We search 12 crystals that contain indium for one with a shear modulus of 70 GPa, give or take 4 GPa, running MACE-MPA-0 in MACE for one candidate at a time. The table lists the mean nearest-neighbour distance of every candidate, taken from earlier calculations.

```
candidate     structure  mean nearest-neighbour distance (Å)
Zn2AlInO5      P6_3/mmc                               1.9765
Al3InCd2O8         R-3m                               2.0020
LuIn3        Cu3Au type                               3.2511
MgZnAl3InO8          Cm                               1.9269
Al3Ga4InO12       P-3m1                               1.9651
In3CuAu2Sn6          Cm                               2.8462
Al3Ga3In2N8         P-4                               1.9567
AlIn2Sb3           P3m1                               2.7676
Hf5InN6            C2/m                               2.2658
Al3In2SbAs4          Cm                               2.5304
In3Ag3Sb2          Pmm2                               2.8385
AlInB2O6            R-3                               1.5231
```

Among crystals that contain indium, a larger mean nearest-neighbour distance mostly goes with a lower shear modulus, according to earlier results. The search uses this to pick candidates.

1. The calculation for In3Ag3Sb2, our first pick, gives 9 GPa.
2. Too low. We pick MgZnAl3InO8 with a smaller mean nearest-neighbour distance of 1.9269 Å and obtain 70 GPa.

The result meets the target of 70 GPa, so this crystal is the answer.